At which share of Ga replaced by Sn does the lattice parameter a of AlGa5Sb5As (Cm) come to 16.1221 Å, within 0.0020 Å? The question was answered with PBE calculations carried out in VASP 6.6.1. Runs are available at 0, 6.67, 10 and 20 % and at no other settings, which means the setting in question can only be one of these.

At 10 %, the first value obtained is 16.1549 Å. Being too high, this value calls for a second run to settle the direction, made at 0 % and giving 16.1186 Å. Since the results at 0 % and 10 % bracket the target, 6.67 %, which lies between them, is tried next. It gives 16.1261 Å. Although 16.1221 Å falls between the results of the adjacent settings 0 % and 6.67 %, neither lies within the tolerance, so the search ends without a match. The best available setting is 0 %, giving 16.1186 Å, and interpolating linearly between the two results gives about 3.1 %.

The table below lists every run described above, in the order in which it was carried out.

| share replaced (%) | a (Å) |
|---|---|
| 10 | 16.1549 |
| 0 | 16.1186 |
| 6.67 | 16.1261 |